We have 11 crystals that contain phosphorus and want the one whose band gap is 0.27 eV, within 0.06 eV. Each candidate gets its own PBE+D3(BJ) calculation in CP2K 2026.2, one after another. The crystal structures were relaxed beforehand with PBE, and these calculations start from those structures.

Each candidate's mean atomic mass is already available, as listed here:

\begin{tabular}{lr}
\hline
candidate & mean atomic mass (u) \\
\hline
Ga3In4P7 (R3m) & 63 \\
Al3PN2 (Cmc2\_1) & 23 \\
Al5P4N (Imm2) & 27 \\
Ga2In3AsP4 (R3m) & 68 \\
K3GaP2 (C2/c) & 41 \\
AlGaSbP (Cm) & 62 \\
In4Sb2AsP (R3m) & 101 \\
AlGa2P3 (P3m1) & 43 \\
Al5P3N2 (R3m) & 26 \\
In4Au3P7 (R3m) & 91 \\
Ga8As7P (Cm) & 70 \\
\hline
\end{tabular}

Among earlier results for crystals that contain phosphorus, those with a higher mean atomic mass mostly have a smaller band gap, so that is what guides the choice here.

The first candidate is In4Sb2AsP, with a band gap of 0.00 eV. Since that is too low, In4Au3P7, with a lower mean atomic mass of 91 u, is next. Result: 0.00 eV. We're below the target, so we pick Ga8As7P, whose mean atomic mass of 70 u is lower. That gives 0.27 eV. This is the one we wanted, and the search ends after three runs.